## Finding the strain along [001] under uniaxial stress at which TiIr3O8 (Cmmm) reaches a target volume per atom

The volume per atom of TiIr3O8 (Cmmm) depends on the strain along [001] under uniaxial stress. Using PBE in CP2K, we search for the setting that brings it to 10.892 Å³, within 0.005 Å³. Calculations can be carried out only at the following settings: -2, -1, 0, +1 and +2 %.

The first run, at −2 %, gives 10.781 Å³. The value obtained so far is too low. Since stretching a crystal usually gives it more volume, the next run uses 0 %, which gives 10.831 Å³. A linear estimate from the last two runs places the target near +2.4 %. We therefore run at +2 %, the closest setting available, and obtain 10.890 Å³. The result falls within the tolerance, and the search stops after three runs.